## Worked exercise: setting the density of ZnS (zinc blende) through the strain along [111] under uniaxial stress

The exercise asked at which strain along [111] under uniaxial stress the density of ZnS (zinc blende) reached 4.24 g/cm³, within 0.01 g/cm³. Calculations with WC in Quantum ESPRESSO were used to answer it. Calculations were limited to the settings -2, -1, 0, +1 and +2 %.

The search started with a run at 0 %, which gave 4.19 g/cm³. The result so far was too low. Since stretching a crystal usually lowers its density, the next run used −1 %, which gave 4.21 g/cm³. From the last two runs, a linear estimate put the target at about −2.5 %. The nearest setting we could use was −2 %. It gave 4.23 g/cm³. The result was close enough to 4.24 g/cm³, within the tolerance, and the search stopped here.